Which biaxial strain in the (001) plane gives RuTe2 (Pa-3) a density of 8.48 g/cm³, within 0.03 g/cm³? This is found by calculation, with r2SCAN in the unnamed code. The available settings are 0, +1, +2 and +3 %, and no others.

Starting at +2 %, the value comes out at 8.57 g/cm³.

The value so far is too high. Since stretching a crystal usually lowers its density, the next setting is +3 %, on the side this points to. It gives 8.43 g/cm³.

The search ends without a match. +2 % and +3 % are neighbours among the available settings, and their results bracket 8.48 g/cm³, yet both fall outside the tolerance. The closer one is +3 %, with 8.43 g/cm³. Linear interpolation puts the target at about +2.6 %.